# The Young's modulus of crystals that contain gallium and the search for a wanted value

The question here is which of 9 crystals that contain gallium has a Young's modulus of 92 GPa, within 7 GPa. The Young's modulus is calculated with PET-OMat-S in UPET, for one candidate at a time. Previous calculations have already established the formation energy of the candidates, and these values are listed here.

```
candidate	structure	formation energy (eV/atom)
Ga5InSb5As	Cm	-0.15
GaNi6Bi	Pmm2	-0.03
AlGa2In2P5	R3m	-0.36
Sc3Ga2N5	Immm	-1.17
GaW4S8	F-43m	-0.67
Ga3InSb4	R3m	-0.12
Al5GaSb2As4	Cm	-0.34
Sc4AlGaN6	Cmmm	-1.45
Al2GaIn3Sb6	P3m1	-0.11
```

Earlier results for crystals that contain gallium show that those with a higher formation energy mostly have a lower Young's modulus. This guides the choice among the candidates.

For the first candidate, Ga5InSb5As, the Young's modulus is found to be 66 GPa. Since the result falls short of the target, we turn to a lower formation energy and take Al5GaSb2As4, with -0.34 eV/atom, which gives 89 GPa. This is the crystal that was sought, and the search ends here.